# Setting the maximum zone-centre phonon frequency without LO shift of GeO2 (rutile) by variation of strain along [100] under uniaxial stress

For GeO2 (rutile), the strain along [100] under uniaxial stress is varied until the maximum zone-centre phonon frequency without LO shift comes to 961 cm⁻¹ within 1 cm⁻¹. Method: rigid-ion Morse, program: LAMMPS. Calculations can be carried out at -1, 0, +1 and +2 % and at no other settings.

The first run is made at +1 %. Result: 967 cm⁻¹.

Too high, but one run does not show which way to go. At +2 %, 961 cm⁻¹ is obtained.

The result lies within the tolerance of the target, so the search was ended after two runs.